Which pressure gives Na3CuI4 (R-3m) the mean nearest-neighbour distance I want

The question here is which pressure gives Na3CuI4 (R-3m) a mean nearest-neighbour distance of 2.9941 Å, within 0.0040 Å. I calculated it with PBEsol+U in the unnamed code. Runs are possible at 0, 0.5, 1, 1.5 and 2 GPa and at no other settings.

At 0 GPa the result is 3.0638 Å.
The result so far is too high. Since pressure usually brings the atoms closer together, I moved to 1 GPa, which gives 3.0250 Å.
A straight line through the last two runs reaches the target at about 1.80 GPa. The nearest setting available is 2 GPa, which gives 2.9926 Å.
This meets the target of 2.9941 Å within the tolerance, and I stopped after three runs.